### Selection of a crystal with a given electron affinity from films that contain zinc

Among 10 films that contain zinc, a crystal with an electron affinity of 4.0 eV (tolerance 0.1 eV) is sought. Each candidate is calculated separately with PBE+D3(BJ) in SIESTA 5.4.2. Structures used in these calculations had been relaxed with PBEsol.

The band gap of each candidate, known from earlier calculations, is listed below.

| candidate | crystal structure | film | band gap (eV) |
|---|---|---|---|
| Mg3ZnSe4(11-20) | R-3m | 9.6 Å | 0.8 |
| ZnSnO3(001) | C2/m | 5.9 Å | 2.0 |
| ZnCdHg4Se6(010) | Cm | 19.2 Å | 0.5 |
| MgZnSeS(11-20) | R3m | 8.0 Å | 2.7 |
| MgZn3S4(100) | Pmn2_1 | 7.7 Å | 3.2 |
| ZnGa2S4(101) | I-42m | 4.6 Å | 2.1 |
| MgZn2CdO4(010) | Cm | 6.6 Å | 1.6 |
| MgZnO2(11-20) | R3m | 8.1 Å | 2.1 |
| ZnTe(10-10) | wurtzite | 7.4 Å | 2.1 |
| ZnSb2O6(001) | P4_2/mnm | 9.3 Å | 0.8 |

Earlier results for films that contain zinc show that those with a larger band gap mostly have a smaller electron affinity. This guides the choice of candidates.

Candidate 1: MgZn3S4(100). Calculated electron affinity: 2.9 eV. The value is too low. ZnGa2S4(101), with its smaller band gap of 2.1 eV, is calculated next and yields 4.0 eV. This crystal is the one sought, and the search ends.